The question in this section is which of 13 films with (010) faces has an electron affinity of 4.18 eV, to within 0.09 eV. The electron affinity was calculated one candidate at a time with r2SCAN+rVV10 in VASP 6.6.1. Before these calculations, the structures were relaxed using a different method, r2SCAN. For each of the candidates, the band gap is known from previous calculations. These values are given below.

```
candidate       crystal structure             film  band gap (eV)
RuAs4(010)                 P2_1/c           10.2 Å          0.208
ZrGeO4(010)                P2_1/c            9.3 Å          3.481
LiHC2O2(010)                  P-1           14.1 Å          3.397
Ge2Sb2Te5(010)                 Cm           12.0 Å          0.611
Sc2HfGeO7(010)                 Cm            4.4 Å          3.824
Mg2TaN3(010)                 C2/m           13.9 Å          0.547
Si5Sn(010)                   Imm2  5.9 Å, H-capped          1.315
Bi2O3(010)                 P2_1/c            8.1 Å          2.920
Cd2HgTe2S(010)               Imm2            4.5 Å          1.357
MgCd2C3N6(010)               C2/m           15.5 Å          2.568
MgGeP2(010)                Pna2_1           16.3 Å          1.625
YScInN3(010)                 Imm2            9.4 Å          1.641
ZrO2(010)                  P2_1/c           10.4 Å          2.426
```

The choice of candidates was guided by earlier results for films with (010) faces, in which a larger band gap is mostly accompanied by a smaller electron affinity. For the first candidate, YScInN3(010), the electron affinity is 2.38 eV. The result falls short of the target, so RuAs4(010) was chosen for its smaller band gap (0.208 eV). It gives 4.77 eV. A linear estimate based on the last two results suggests a band gap of about 0.562 eV. Of the remaining crystals, Mg2TaN3(010) (0.547 eV) lies nearest to this, and its result is 4.17 eV. This is within the tolerance, so this crystal is the one that was being looked for.